Finding the strain along [110] under uniaxial stress that gives In4Ni3Sn (P4mm) the wanted mean nearest-neighbour distance

The task here is to find the strain along [110] under uniaxial stress at which In4Ni3Sn (P4mm) has a mean nearest-neighbour distance of 2.7414 Å, allowing 0.0006 Å either way. The calculations use PBEsol in VASP. I can only run the calculation at the following settings: 0, +0.75, +1.5 and +2.25 %.

I start with a run at 0 % and obtain 2.7489 Å. My first run used a setting at the end of the range, and its value came out too high. Only settings on one side remain, so I try +0.75 % next, which gives 2.7450 Å. From the last two runs, a straight line suggests about +1.44 %. I take +1.5 %, the nearest available setting, which gives 2.7413 Å. This result lies within the tolerance of the target value, so no further run is needed.